**Finding the biaxial strain in the (100) plane that gives WSeS (Cm) the wanted band gap**

Calculations with SIESTA at the LDA level are employed to determine the biaxial strain in the (100) plane at which the band gap of WSeS (Cm) equals 0.820 eV within 0.010 eV. The structures had been optimised beforehand with PBE+D3(BJ), a different method from that of the present calculations. In practice this question can only be addressed at -1.6, -0.8, 0, +0.8 and +1.6 %, since these are the only settings at which runs are possible.

The first run, at 0 %, gives 0.790 eV. The first value undershoots, and to learn which way to proceed a run at -1.6 % is added, which gives 0.839 eV. On a linear estimate the target lies at about -0.98 %, and at -0.8 %, the nearest setting available, one obtains 0.814 eV. As this result falls within the tolerance around the target of 0.820 eV, the search stopped at this point.